We search 8 crystals that contain gallium for a band gap of 2.955 eV, within 0.100 eV, calculating one candidate at a time with LDA in Quantum ESPRESSO 7.5. The geometries were taken from an earlier relaxation with PBEsol.

The table below gives the known mean atomic mass of every candidate.

```
candidate   structure  mean atomic mass (u)
GaInO3           C2/m                  46.5
Al2GaInN4         I-4                  36.8
LiGaAs2O7          C2                  30.8
ScGaSi2O7          C2                  25.7
AlGaIn4P6          P1                  61.8
AlGaIn2N4          Pm                  47.8
Li2AlGaTe4        I-4                  77.6
AlGa3P2N2          Cm                  40.8
```

The choice is guided by earlier results for crystals that contain gallium, in which a higher mean atomic mass mostly coincides with a smaller band gap. Starting with AlGaIn4P6, the result is 0.874 eV. Being below the target, this calls for a lower mean atomic mass. Al2GaInN4, at 36.8 u, gives 2.070 eV. This is too low, so a crystal with a lower mean atomic mass is next: ScGaSi2O7, with a mean atomic mass of 25.7 u. It gives 4.092 eV. From a straight line through the two latest results, the target corresponds to a mean atomic mass of roughly 31.9 u. Among the remaining crystals, LiGaAs2O7 (30.8 u) is closest. Its result is 2.778 eV. After four runs, the search was closed without finding the sought crystal. The results indicate that a match requires mean atomic mass from 25.7 u to 30.8 u. None of the candidates not yet computed lies within these bounds. The best result was 2.778 eV, obtained for LiGaAs2O7.